Identification of a crystal with a specified longitudinal speed of sound among crystals that contain titanium

The objective was a longitudinal speed of sound of 7.10 km/s, within 0.10 km/s, from one of 11 crystals that contain titanium. Candidates were calculated one after another in SevenNet 0.13.0 with SevenNet-l3i5. Values of volume per atom for all candidates, taken from previous calculations, were as follows.

| candidate | structure | volume per atom (Å³) |
|---|---|---|
| TiNiSi | half-Heusler | 14.31 |
| TiNbVN3 | Imm2 | 9.80 |
| BaTiSe3 | P3m1 | 27.54 |
| Ti3VMn4B4 | Amm2 | 9.97 |
| LaTiAgO4 | I4mm | 13.39 |
| TiWGe | I4mm | 15.64 |
| TiIr7 | Fm-3m | 14.42 |
| Ti3Nb3Si2C4 | P3m1 | 12.66 |
| Ca2TiRuO6 | P4/mmm | 11.89 |
| HfTi3Si8 | C222 | 14.64 |
| Hf2Ti2VN5 | Imm2 | 10.37 |

For crystals that contain titanium, earlier results indicated that the longitudinal speed of sound was mostly lower where the volume per atom was larger. The search made use of this. The initial candidate, TiIr7, yielded a longitudinal speed of sound of 5.07 km/s. To bring the value up, a smaller volume per atom was needed. TiNbVN3, at 9.80 Å³, was calculated and returned 8.31 km/s. Drawing a straight line through the last two points gave a volume per atom of about 11.53 Å³. Ca2TiRuO6, with 11.89 Å³, was nearest among those left and yielded 7.79 km/s. Since the value exceeded the target, TiNiSi was chosen for its larger volume per atom of 14.31 Å³. The result was 7.09 km/s. This crystal satisfied the criterion, and the search was closed.